We sought the pressure at which the band gap of Na3SbS3 (R3c) reaches 3.659 eV, within 0.030 eV, using GLLB-SC calculations in GPAW. The geometries were taken from earlier relaxations performed with PBEsol. Runs can be carried out only at 0, 2, 4 and 6 GPa, with no intermediate settings.

Starting at 0 GPa, we obtain 4.206 eV. With the first run placed at one end of the range of settings and its result too high, all remaining candidates lie on a single side. Among them, 2 GPa comes next, and it gives 4.025 eV. According to a linear estimate from the last two runs, the target is reached at about 6.0 GPa. At 6 GPa, the closest available setting, we find 3.653 eV. Since this is within the tolerance, the search is complete after three runs.

The table below lists all of the runs described above, in the order in which they were carried out.

| pressure (GPa) | band gap (eV) |
|---|---|
| 0 | 4.206 |
| 2 | 4.025 |
| 6 | 3.653 |